# Control of the lattice parameter c of TiTaSiC (R3m) through the pressure

This section determines the pressure at which TiTaSiC (R3m) has a lattice parameter c of 19.864 Å, to within 0.009 Å, using PBE calculations in GPAW. Only a fixed set of settings could be run, namely 0, 1.5, 3, 4.5 and 6 GPa.

A first run at 6 GPa resulted in 19.777 Å.

It is known that pressure usually shortens the lattice parameters. Because the current value was too low, this pointed to 3 GPa as the next setting, and the run there gave 19.866 Å.

With this value inside the tolerance, I ended the search, having made two runs.

An interpolation between the runs places the exact value of 19.864 Å at about 3.07 GPa.